To find which of 10 crystals of space group Fm-3m reaches a mean nearest-neighbour distance of 2.0330 Å (within 0.0400 Å), I ran r2SCAN in GPAW on one candidate after another.

I started from the mean atomic mass, which is known for all candidates:

```
candidate  mean atomic mass (u)
K3SbBr6                      72
K2AgSbCl6                    52
CaSnF6                       34
Na3YCl6                      37
Zn6Mo                        70
Cs3SbBr6                    100
Rb2PdF6                      43
Rb3SbBr6                     86
Na3As                        36
Ba2LaPO6                     54
```

In earlier results for crystals of space group Fm-3m, the ones with a higher mean atomic mass mostly had a larger mean nearest-neighbour distance, which is what I used here.

For K2AgSbCl6, my first candidate, the mean nearest-neighbour distance is 2.8557 Å. With the value too high, the next candidate is CaSnF6, with a lower mean atomic mass (34 u). It yields 1.9991 Å. That matches 2.0330 Å, so this is the crystal I was after, found in two runs.